### Which pressure gives the wanted lattice parameter a for NbRuN2 (P4/mmm)

The task is to find the pressure at which the lattice parameter a of NbRuN2 (P4/mmm) reaches 3.0765 Å, within 0.0020 Å. Calculations with PBE in VASP answer it. Only 0, 3, 6, 9 and 12 GPa can be used. Other settings are not available for runs.

A first calculation at 6 GPa gives 3.0852 Å. So far the result is too high. Since pressure usually shortens the lattice parameters, the search moves to 12 GPa. That run gives 3.0665 Å. The last two runs define a straight line. It meets the target near 8.8 GPa. The run is made at 9 GPa, the nearest setting, and gives 3.0756 Å. This is within the tolerance. The search ends.